Which of 10 crystals of space group Pm has a transverse speed of sound of 1.5 km/s, within 0.1 km/s? To answer this, the transverse speed of sound is calculated candidate by candidate at the SevenNet-0 level using SevenNet. Earlier calculations provide the volume per atom for every candidate, as summarised in the following table.

```
candidate     volume per atom (Å³)
Be7HgTe8                      24.2
Al3GaSb2As2                   26.5
HfTiNb2O8                     12.0
AlGaSbP                       24.8
TiPtSiGe                      16.4
Al2GaInO6                     11.1
GdY3Al4O12                    10.5
Sc2GaSbTe5Se                  32.0
Cd4Hg4SeS7                    27.1
HfSi5N8                       11.6
```

The choice of candidates is guided by the observation, from earlier results for crystals of space group Pm, that a larger volume per atom tends to coincide with a lower transverse speed of sound. We begin with Al2GaInO6, for which the transverse speed of sound is 2.9 km/s. Since the result lies above the target, the next candidate should have a larger volume per atom. The choice is Be7HgTe8 (24.2 Å³), giving 1.7 km/s. A linear estimate based on the two latest results gives a volume per atom of about 26.4 Å³. The closest remaining crystal, Al3GaSb2As2 (26.5 Å³), yields 2.2 km/s. For Al3GaSb2As2, the value departed from the target rather than approaching it, which shows that the volume per atom is not the sole factor. Further candidates are considered. With the value too high, a larger volume per atom is sought, and Sc2GaSbTe5Se (32.0 Å³) is selected. It returns 1.1 km/s. With the value too low, a smaller volume per atom is sought, and Cd4Hg4SeS7 (27.1 Å³) is selected. It returns 1.5 km/s. The result agrees with 1.5 km/s within the tolerance, so this crystal is the one sought.